## Search over biaxial strain in the (0001) plane for the density of Nb2SeS3 (P3m1)

Calculations with PBE+D3(BJ) in VASP were used to find the biaxial strain in the (0001) plane at which the density of Nb2SeS3 (P3m1) came to 5.347 g/cm³, to within 0.020 g/cm³. Runs were available for -2, -1, 0, +1 and +2 %, and only for these.

The run at +1 % came first and yielded 5.087 g/cm³. The value so far was too low. Because stretching a crystal usually lowers its density, the next run used -1 %, which gave 5.243 g/cm³. From the last two runs, a linear estimate placed the target near -2.3 %. Since -2 % was the closest available setting, it was used, giving 5.333 g/cm³. The result lay within the tolerance of the target, so no further runs were made.